**Carbon vacancies in crystals that contain carbon: screening for a given defect formation energy**

Among 12 carbon vacancies in crystals that contain carbon, I wanted one with a defect formation energy of 3.163 eV, to within 0.100 eV. The defect formation energy was calculated with PBEsol in Quantum ESPRESSO for one candidate at a time. I collected the maximum shift of a host atom of the candidates from earlier calculations in this table:

```
candidate,crystal structure,defect,max. shift of a host atom (Å)
Ti5C2N3,C2/m,"C vacancy, cell of 29 atoms",0.109
Si5SnC6,P31m,"C vacancy (site 3 of 3), cell of 35 atoms",0.450
Si3Ge3C2,P3m1,"C vacancy (next to 1 Ge and 3 Si), cell of 31 atoms",1.464
Hf2TaC3,P-3m1,"C vacancy (next to 6 Hf), cell of 23 atoms",0.072
Ti2CN,R-3m,"C vacancy, cell of 27 atoms",0.108
ZrTa3C4,Pm-3m,"C vacancy (next to 4 Ta and 2 Zr), cell of 31 atoms",0.130
Zr2RuC,P6_3/mmc,"C vacancy, cell of 31 atoms",0.069
Ti2C,Fd-3m,"C vacancy, cell of 23 atoms",0.046
TiSiGeC,P3m1,"C vacancy, cell of 35 atoms",0.305
ZrNbCN,P4/mmm,"C vacancy, cell of 31 atoms",0.127
ZrTa4C5,I4/m,"C vacancy (next to 4 Ta and 2 Zr), cell of 29 atoms",0.123
GeC3,P-4m2,"C vacancy (next to 2 C), cell of 31 atoms",0.330
```

Earlier results for carbon vacancies in crystals that contain carbon show that those with a larger maximum shift of a host atom mostly have a lower defect formation energy. I used this to guide the choice.

I began with the C vacancy in Si3Ge3C2 and got −2.323 eV. To bring the value up I chose the C vacancy in Ti2C, with a smaller maximum shift of a host atom (0.046 Å). It gives 3.134 eV. This crystal is the match, and the search is finished after two runs.